I wanted to find out which of 13 crystals of two elements had a basal-plane Drude plasma energy of 3.068 eV, within 0.200 eV. The candidates were calculated one at a time with PBEsol in the unnamed code.

Before the search, the Fermi velocity of each candidate was collected from earlier calculations:

| candidate | mean Fermi velocity (×10⁵ m/s) |
|---|---|
| AgPt (WC type) | 8.59 |
| TaNb (P4/nmm) | 5.23 |
| CuIr (P-3m1) | 4.09 |
| KAu2 (P6/mmm) | 10.04 |
| NbAl2 (P6/mmm) | 4.29 |
| CdPd (WC type) | 7.80 |
| ZrAs (wurtzite) | 1.63 |
| CuPd3 (I4/mmm) | 2.41 |
| AlRu (NiAs type) | 5.75 |
| NbB2 (P6/mmm) | 8.29 |
| RhRu3 (P-6m2) | 5.52 |
| ZrS (NiAs type) | 3.83 |
| InAg (P-3m1) | 10.19 |

For crystals of two elements, earlier results had shown that a higher Fermi velocity mostly went with a higher basal-plane Drude plasma energy. The next candidate was chosen with this in mind.

I started with AlRu, which gave 5.071 eV.

The value was too high. The next candidate therefore had a lower Fermi velocity: ZrS, with 3.83 ×10⁵ m/s, which gave 3.784 eV.

The last two results, joined by a straight line, pointed to a Fermi velocity of about 2.76 ×10⁵ m/s. The next candidate was therefore CuPd3, with 2.41 ×10⁵ m/s, and it gave 5.436 eV.

Against the rule of thumb, CuPd3 took the result further from the target. The Fermi velocity was clearly not the only thing that counted, and the search went on. To bring the value down, a candidate with a lower Fermi velocity was needed. The choice was ZrAs, at 1.63 ×10⁵ m/s, and its result was 2.983 eV.

This identified the crystal that had been sought, so no more candidates were checked.